# A survey of films that contain zinc in search of a wanted ionisation energy

The task is to pick, from 16 films that contain zinc, a crystal with an ionisation energy of 5.43 eV within 0.07 eV. We calculate the ionisation energy with PBEsol in VASP, one candidate at a time.

We begin from the band gap of each candidate, known from earlier calculations and shown in the table below.

```
candidate              crystal structure                     film  band gap (eV)
Zn5Se2S3(11-20)                      R3m                    5.8 Å          2.449
Mg5Zn2O7(100)                       C2/m                    9.4 Å          2.017
ZnSe(11-20)                     wurtzite                    8.0 Å          2.166
MgZnCd2S4(11-20)                    P3m1                    4.0 Å          2.785
ZnCd2Te2Se(11-20)                   P3m1                    4.4 Å          2.013
ZnBe3Cd2Te3Se3(10-10)               P31m                   18.3 Å          1.527
ZnHg4Te5(11-20)                      R3m                    6.8 Å          0.894
ZnHgTeSe(11-20)                     P3m1                    8.6 Å          1.102
ZnCd2HgO4(11-20)                    P3m1                    6.9 Å          0.785
ZnGaPS(11-20)                        R3m                    3.8 Å          2.454
Mg3ZnO4(110)                           –  12 Å, Zn at the surface          1.282
MgZnO2(010)                            –  11 Å, Mg at the surface          1.716
Zn3Hg2F10(001)                         –   8 Å, Hg at the surface          2.099
SrZn2SbAs(11-20)                    P3m1                    6.5 Å          0.587
ZnSiP2(11-20)                        R3m                    7.6 Å          0.511
ZnCd2Hg2S5(100)                     Imm2                    8.1 Å          1.167
```

Since earlier results for films that contain zinc show that a larger band gap mostly goes with a higher ionisation energy, this trend serves as a guide in the search. The first candidate is ZnCd2Hg2S5(100), and its ionisation energy comes out as 5.71 eV. The result is too high. Following the rule of thumb, we pick ZnHg4Te5(11-20), which has a smaller band gap of 0.894 eV, and obtain 4.97 eV. Following a straight line through the previous two results leads to a band gap of about 1.064 eV, so the next candidate is ZnHgTeSe(11-20), at 1.102 eV. It gives 5.43 eV. That settles the search: this crystal is the one that was looked for.